**Screening crystals of space group P4/mmm for a target density**

Task: find which of 14 crystals of space group P4/mmm has a density of 5.64 g/cm³, within 0.20 g/cm³. Density is calculated one candidate at a time with MS-PBEl in VASP. The candidates, with their known mean atomic mass:

```
candidate	mean atomic mass (u)
BaAl2SnO6	40.6
TaNbB2	73.9
Al4CoNi	37.6
AlCu	45.3
BaSc2SnO6	44.2
NbMo5	95.4
In4NiPd	104.1
CdSnS2	73.8
TaNbAl6	54.5
In4CoPd	104.1
CeSnO4	53.8
NaSr2AuO4	57.4
TiTaAl6	48.8
Sr2LiAuO4	55.4
```

Earlier results for crystals of space group P4/mmm show that those with a higher mean atomic mass mostly have a higher density. This guides the choice of the next candidate.

Candidate one, Sr2LiAuO4, yields 6.41 g/cm³.

The result is above target. Next is AlCu, with a lower mean atomic mass of 45.3 u, giving 5.73 g/cm³.

That meets the target within the tolerance. This crystal is the one sought, and the search ends here.